**Finding a target refractive index among crystals of space group Cmc2_1 that contain nitrogen**

The target is a refractive index of 2.06, with a tolerance of 0.03. The candidates are 9 crystals of space group Cmc2_1 that contain nitrogen. The refractive index comes from PBEsol calculations in VASP 6.6.1, one crystal at a time.

For each candidate, the minimum direct gap is known from earlier calculations. The values follow.

| candidate | minimum direct gap (eV) |
|---|---|
| Li2PNO2 | 5.8 |
| LiGe2N3 | 2.9 |
| LiSi2N3 | 5.5 |
| Al3P2N | 2.0 |
| AlB2N3 | 4.8 |
| Si2N2O | 4.9 |
| Ti2N2O | 2.2 |
| NaSi2N3 | 4.3 |
| Al3PN2 | 2.5 |

For crystals of space group Cmc2_1 that contain nitrogen, the refractive index mostly falls as the minimum direct gap rises. Earlier results show this. The choice of the next candidate follows it. Starting with Al3PN2 gives 2.62. The result is above the target. The next candidate should have a larger minimum direct gap. AlB2N3, at 4.8 eV, gives 2.18. By a straight line through the last two results, the target lies at a minimum direct gap of about 5.4 eV. Among those not yet calculated, LiSi2N3 is closest, with 5.5 eV. Its result is 2.08. This crystal is the one sought. The search ends.